# Screening crystals of space group C2/m for a target band gap

Among 11 crystals of space group C2/m, I looked for one with a band gap of 3.284 eV within 0.100 eV, calculating the band gap with LDA (VWN) in FLEUR for one candidate at a time. For the geometries, I used structures relaxed beforehand with a different method, PBE+D3(BJ). The mean atomic mass of each candidate is already known and is listed in the table below.

| candidate | mean atomic mass (u) |
|---|---|
| ZrHf3S8 | 73.60 |
| PtSnS4 | 73.67 |
| PtSnSe2S2 | 89.31 |
| Mg2ZnCl6 | 36.30 |
| GaCuBr4 | 75.48 |
| ZrPtS4 | 69.09 |
| PtSnSe4 | 104.95 |
| ZrSnS4 | 56.36 |
| PtSnTe4 | 137.36 |
| ZnCdCl4 | 53.27 |
| PtSeS | 102.04 |

The choice of candidates was guided by earlier results for crystals of space group C2/m, in which a higher mean atomic mass was mostly accompanied by a smaller band gap.

The first candidate was PtSnS4, for which I obtained a band gap of 0.498 eV. That is too low. Moving to a lower mean atomic mass, I calculated Mg2ZnCl6, whose mean atomic mass is 36.30 u, and found 4.343 eV. A straight line through the last two results puts the target at a mean atomic mass of about 46.59 u. Of the remaining candidates, ZnCdCl4 comes closest, at 53.27 u, and it gave 3.345 eV. This matches the target of 3.284 eV within the tolerance, so the search ended here after three runs.